Finding the share of N replaced by C that sets the formation energy of ZrHf5N6 (C2/m)

Here the share of N replaced by C is varied until the formation energy of ZrHf5N6 (C2/m) lies within 0.04 eV/atom of −1.11 eV/atom. Every run uses PET-MAD-S 1.6 and the program UPET. The settings at which a run can be made are 0, 33.3, 50, 83.3 and 100 %, and none besides.

The first run, at 33.3 %, gives −1.71 eV/atom. This is too low, and a single run cannot tell us which way to go, so a second run is made at 83.3 %. It gives −1.29 eV/atom. Not far enough yet, although the direction is right. A run further on, at 100 %, returns −1.11 eV/atom. We are within the tolerance, so the search is complete.